### A target minimum direct gap among crystals that contain oxygen

The search covers 14 crystals that contain oxygen. For each candidate, CP2K 2026.2 calculates the minimum direct gap with LDA. The target is 4.2 eV, with a tolerance of 0.1 eV. The structures used here come from a prior relaxation with PBEsol. The table below gives the known mean atomic mass of each candidate.

```
candidate           mean atomic mass (u)
Ga3InO6 (Cm)                        42.0
KYTi2O6 (Amm2)                      32.0
MgZnCdO3 (Cm)                       41.7
ZrO2 (rutile)                       41.1
ScIn3O6 (R3)                        48.5
Zn2Al3GaO8 (Cm)                     29.2
YIn3O6 (R3)                         52.9
La2AlGaO6 (P4/mmm)                  47.1
La2Zr2O7 (Fd-3m)                    52.0
Cd2SnO4 (Pbam)                      58.2
CaH12Cl2O6 (P321)                   10.4
SnO2 (rutile)                       50.2
NaLaTi2O6 (P4/mmm)                  35.4
Na2SeO3 (P321)                      28.8
```

In earlier results for crystals that contain oxygen, the mean atomic mass and the minimum direct gap mostly move in opposite directions. Candidates with a higher mean atomic mass are therefore expected to have a smaller minimum direct gap. This guides the choice.

The search starts with La2AlGaO6. The result is 3.4 eV. This result is too low. The next candidate therefore has a lower mean atomic mass. It is ZrO2, with a mean atomic mass of 41.1 u. Its result is 3.4 eV. The result lies below the target. The search moves to a lower mean atomic mass. The next candidate is NaLaTi2O6, with 35.4 u. It yields 2.1 eV. The result for NaLaTi2O6 does not follow the rule of thumb. It lies further from the target. Other factors besides the mean atomic mass matter. Since the value is too low, the next crystal needs a lower mean atomic mass. CaH12Cl2O6 has a mean atomic mass of 10.4 u. Its calculated value is 5.4 eV. The target is lower than this result. The next choice is Na2SeO3, whose mean atomic mass is higher, at 28.8 u. It gives 4.2 eV. Its result matches the target of 4.2 eV within the tolerance. This crystal is the one sought.